The task is to determine at which share of Te replaced by S the mean nearest-neighbour distance of WTe2 (single layer) comes to 2.4774 Å within 0.0200 Å. Each run is a Stillinger-Weber calculation in LAMMPS 22 Jul 2025. In this exercise the calculations can be carried out only at the settings 0, 33.3, 66.7, 83.3 and 100 %, so the answer must be chosen from among these values.

Starting at 0 %, we find 2.7297 Å. With the first setting taken from one end of the range, the value it gives is too high, and so the search can only continue in one direction. Moving on to 33.3 %, we obtain 2.5612 Å. We are closer but not yet there, so we continue in the same direction to 83.3 %, where we find 2.4273 Å. Drawing a straight line through the last two results, we expect the target near 65 %. We therefore run at 66.7 %, the closest setting available, and obtain 2.4683 Å. That is close enough to 2.4774 Å to meet the tolerance, and the search is therefore finished.